**Searching crystals of space group P4/mmm for a chosen density**

Task: among 10 crystals of space group P4/mmm, find one whose density is 4.3 g/cm³, within 0.2 g/cm³. The density comes from SevenNet-l3i5 calculations in SevenNet 0.13.0, done one at a time.

The table below gives the mean atomic mass of each candidate, known in advance.

```
candidate	mean atomic mass (u)
BaSn3Pb2O9	70
Ba2YNbO6	55
HfVCN	64
Sn2Pb2TeSe2S	121
AlPt	111
BaCaHf2O6	63
CaHfSO2	57
Al4CoRhIr2	82
Li6AgHg	44
Sr3Hf2SnO9	59
```

Earlier results for crystals of space group P4/mmm show that those with a higher mean atomic mass mostly have a higher density. This guides the choice of the next candidate.

The first calculation, for Sr3Hf2SnO9, gives 6.9 g/cm³. The value lies above the target, so the next candidate needs a lower mean atomic mass. Li6AgHg, with 44 u, gives 4.2 g/cm³. This crystal meets the target, which ends the search after two runs.